We seek the biaxial strain in the (010) plane at which NbRuO4 (Cmmm) has a strain normal to the plane of −0.51 %, to within 0.05 %. The answer comes from PBEsol calculations run in VASP 6.6.1. Runs can be carried out at -1, -0.5, +0.5 and +1 %, and at no other setting.

The first setting tried is −1 %. It gives 0.50 %. Because a crystal that is stretched in a plane usually gets thinner across it, the search can respond to a value that is too high in a definite way. It continues with +0.5 %. That run gives −0.24 %.

A straight line through the last two runs reaches the target at about +1.05 %. The nearest available setting is +1 %, which gives −0.48 %. With this value the target is reached within the tolerance. The search is complete.

All runs discussed so far are collected in the following table, in the order of their execution.

| strain (%) | normal strain (%) |
|---|---|
| −1 | 0.50 |
| 0.5 | −0.24 |
| 1 | −0.48 |